### Picking a crystal by its electron affinity from among films with (100) faces

Using MS2 in VASP, I searched 9 films with (100) faces for an electron affinity of 2.97 eV, within 0.10 eV, one calculation at a time. I used crystal structures that had already been relaxed with PBE. Before choosing, it helps to look at the band gap of the candidates, which earlier calculations have already supplied. The table below gathers them.

<table>
<tr><th>candidate</th><th>crystal structure</th><th>film</th><th>band gap (eV)</th></tr>
<tr><td>GeSnO4(100)</td><td>P-42_1m</td><td>9.3 Å</td><td>1.8</td></tr>
<tr><td>SiO2(100)</td><td>rutile</td><td>8.5 Å</td><td>5.0</td></tr>
<tr><td>ZrTiO4(100)</td><td>I-4m2</td><td>5.9 Å</td><td>2.9</td></tr>
<tr><td>LiAg3Cl4(100)</td><td>C2/m</td><td>6.4 Å</td><td>2.3</td></tr>
<tr><td>SnO2(100)</td><td>rutile</td><td>12.1 Å</td><td>1.6</td></tr>
<tr><td>ZnSnO3(100)</td><td>C2/m</td><td>10.4 Å</td><td>1.7</td></tr>
<tr><td>NaTaO3(100)</td><td>Cmcm</td><td>3.6 Å</td><td>3.2</td></tr>
<tr><td>Al2O3(100)</td><td>C2/m</td><td>17.4 Å</td><td>4.6</td></tr>
<tr><td>Si4GeSn(100)</td><td>Imm2</td><td>4.0 Å, H-capped</td><td>2.0</td></tr>
</table>

For films with (100) faces, earlier results show a clear tendency: a larger band gap mostly comes with a smaller electron affinity. I let this guide the choice.

The first candidate is ZnSnO3(100), and its electron affinity comes out as 5.15 eV. That is too high, so next comes a crystal with a larger band gap: NaTaO3(100), with 3.2 eV. It gives 3.48 eV. The value is too high, so the next candidate has a larger band gap: Al2O3(100), at 4.6 eV, giving 2.37 eV. After three runs, the search ends without a match. Going by the results so far and the rule I used to steer the search, the crystal I was after should have a band gap between 3.2 eV and 4.6 eV. Yet none of the candidates I had not tried falls in that range. The closest I came was NaTaO3(100), at 3.48 eV.